Finding the pressure that gives HC5SIO (P2_1/c) a target lattice parameter b

We search for the pressure that sets the lattice parameter b of HC5SIO (P2_1/c) to 6.5679 Å within 0.0050 Å. Each run uses r2SCAN+D4 in the unnamed code. Calculations are available only at 0, 1.5, 3, 4.5 and 6 GPa.

At 0 GPa, the first calculation yields 6.6200 Å. The result to date is too high. The next step follows from the fact that pressure usually shortens the lattice parameters. Setting 3 GPa gives 6.5694 Å. It matches 6.5679 Å within the tolerance. The search ends after two runs.